# Searching crystals that contain oxygen for a wanted maximum atomic spin moment

The question was which of 10 crystals that contain oxygen had a maximum atomic spin moment of 4.56 μB, within 0.20 μB. We calculated the maximum atomic spin moment one candidate at a time, with LDA+U in VASP.

We started from earlier results. The table gives the mean nearest-neighbour distance for each candidate.

```
candidate	structure	mean nearest-neighbour distance (Å)
NiO	R-3m	2.025
BaSrMn2O6	P-6m2	2.064
MoO2	P4_2/mnm	1.979
Gd2O3	P-3m1	2.288
AmO2	fluorite	2.315
ScMn2BiO6	R3	2.000
SrMnO3	P6_3/mmc	2.045
MnO	R-3m	2.184
BaMnO3	P6_3/mmc	2.080
SrCeAlO4	I4mm	2.055
```

For crystals that contain oxygen, earlier data linked mean nearest-neighbour distance and maximum atomic spin moment. A larger mean nearest-neighbour distance mostly came with a larger maximum atomic spin moment. That guided which candidate we tried.

First came AmO2. Its maximum atomic spin moment was 5.64 μB. The result was above the target. We chose Gd2O3, whose mean nearest-neighbour distance was smaller at 2.288 Å. It gave 6.86 μB. This time the rule of thumb failed. Gd2O3 was further from the target. So mean nearest-neighbour distance was not all that counted, and we continued. Since the value lies above the target, we turn to a crystal with a smaller mean nearest-neighbour distance, namely MnO with 2.184 Å, and obtain 4.52 μB. This was the crystal we were looking for. The search stopped.